The work function of CoP (Pnma) is to be brought to 4.984 eV, within 0.007 eV, by choosing the thickness of a film with (001) faces. Calculations use revPBE in GPAW. The structures were not relaxed with the method used here but with PBEsol. Only the settings 5.5, 8.2, 10.9 and 13.7 Å are available for calculation.

The search starts at 5.5 Å, which gives 5.092 eV.

A value that is too high at the end of the range leaves only one direction open. This was the case for the first run. The next run used 10.9 Å. The calculation gave 4.951 eV.

The target lies between the results at 5.5 Å and 10.9 Å. The next run is at 8.2 Å, between the two, and gives 4.981 eV.

This is within the tolerance. The search is complete.

The runs described above are summarized below in the order in which they were performed.

```json
[
  {"thickness (Å)": 5.5, "work function (eV)": 5.092},
  {"thickness (Å)": 10.9, "work function (eV)": 4.951},
  {"thickness (Å)": 8.2, "work function (eV)": 4.981}
]
```